At which biaxial strain in the (001) plane does the mean nearest-neighbour distance of BP (zinc blende) reach 2.0050 Å, within 0.0030 Å? We answer this with calculations using WC in SIESTA 5.4.2. The available settings are -3, -1.5, 0, +1.5 and +3 %, and runs can only be done at these values.

We start at 0 % and get 1.9734 Å.

Our result is too low, so we need to move the setting. We know that stretching a crystal usually moves its atoms apart. That points us to +3 %, which gives 2.0035 Å. We have hit the target of 2.0050 Å closely enough, so no more runs are needed. In total the search took two runs.